The question was at which pressure the lattice parameter c of WSnO5 (Pmn2_1) comes to 13.152 Å, within 0.020 Å. I answered it by calculations with PBEsol in VASP. Runs are possible only at the following settings: 0, 3, 6 and 9 GPa.

The calculation at 0 GPa, the first of the series, gave 13.453 Å. It is known that pressure usually shortens the lattice parameters. As the value was too high, the next run used 3 GPa, and the result was 13.342 Å.

A linear estimate from the last two runs places the target at about 8.1 GPa. I ran the nearest available setting, 9 GPa, and obtained 13.150 Å. As this is within the tolerance, no further runs were needed. The search took three runs in total.